## Matching a required density within crystals of space group P1

The search covers 10 crystals of space group P1 and seeks a density of 5.281 g/cm³, within 0.090 g/cm³. The density of each candidate is calculated separately with PBEsol in GPAW. For all candidates, the mean atomic mass is already available, as listed below.

| candidate | mean atomic mass (u) |
|---|---|
| GaCuHg2Se3S | 100.4 |
| ZnCu2SnSeS3 | 60.8 |
| TeSe5 | 87.1 |
| Al3In2BN6 | 33.8 |
| Ge2SnS4O2 | 47.1 |
| Si6Ge3Sn3N16 | 34.5 |
| Zn2Sn2SbAsP2 | 78.4 |
| Zn4Te2SeS | 78.5 |
| Ti3GeN4O2 | 30.4 |
| ZnHgSnSe3S | 93.4 |

For crystals of space group P1, earlier results indicate that the mean atomic mass and the density mostly rise together: a higher mean atomic mass tends to accompany a higher density. The choice of candidates follows this. Starting with Si6Ge3Sn3N16, the density is found to be 4.628 g/cm³. Because the result is too low, Ge2SnS4O2 is calculated next. Its mean atomic mass of 47.1 u is higher, and it yields 3.665 g/cm³. Contrary to the rule of thumb, Ge2SnS4O2 lies further from the target than the previous candidate. Other factors besides the mean atomic mass evidently matter, and the search goes on. Because the result is too low, TeSe5 is calculated next. Its mean atomic mass of 87.1 u is higher, and it yields 5.755 g/cm³. From a linear estimate, the target corresponds to a mean atomic mass of about 78.0 u. The search continues with Zn2Sn2SbAsP2, whose mean atomic mass of 78.4 u is nearest, and obtains 5.234 g/cm³. The crystal therefore meets the requirement, and no further candidate is examined.